The task is to find the biaxial strain in the (10-10) plane at which Lu3CuTe2S3 (P-62m) has an effective hole mass of 0.63 mₑ, within 0.01 mₑ. I use PBE calculations in VASP for it. I can run the calculations at -3, -1.5, 0 and +3 % and at no other settings.

Starting at −3 %, I get a value of 0.56 mₑ.

A value below the target came from the very first run, which used an extreme setting. Only the settings on the opposite side are left, and 0 % is tried next, giving 0.66 mₑ.

A straight line through the last two results points to about −0.9 %. I run −1.5 %, the closest setting available, and it gives 0.61 mₑ.

Although 0.63 mₑ falls between the results for the neighbouring settings −1.5 % and 0 %, neither of them comes within the tolerance, so the search ends without a match. Of the two, −1.5 % comes closest with 0.61 mₑ, and interpolating linearly between them puts the target near −0.9 %.